The question is at which biaxial strain in the (0001) plane the maximum zone-centre phonon frequency without LO shift of TaWMoN3 (R3) reaches 500 cm⁻¹, within 1 cm⁻¹. Calculations with PET-MAD-S 1.6 in UPET 0.3.1 answer it. We can run calculations at the following settings only: -1.5, -0.75, 0, +0.75 and +1.5 %.

The search starts at 0 %. The result is 504 cm⁻¹. This value is too high. One run does not show which way to go. A second run is therefore made at +1.5 %. It gives 497 cm⁻¹. A linear estimate from the last two runs puts the target near +0.86 %. The closest setting that can be used is +0.75 %. The run there gives 500 cm⁻¹. This is within the tolerance of the target. The search stops here.